For MgSiN2 (R3m), the thickness of a film with (11-20) faces is sought at which the ionisation energy equals 4.82 eV to within 0.01 eV. The calculations employ PBE and were run in VASP. Runs are possible at 4.6, 6.2, 7.7 and 9.3 Å and at no other settings.

The initial run was made at 6.2 Å and produced 4.94 eV. This value is too high, and a single run does not show in which direction to proceed. A second run was therefore made at 9.3 Å, giving 4.73 eV. The target lies between the results at 6.2 Å and 9.3 Å, so the next run was made at 7.7 Å, which lies between them. It gave 4.82 eV. With 4.82 eV at 7.7 Å, the target has been met, after three runs.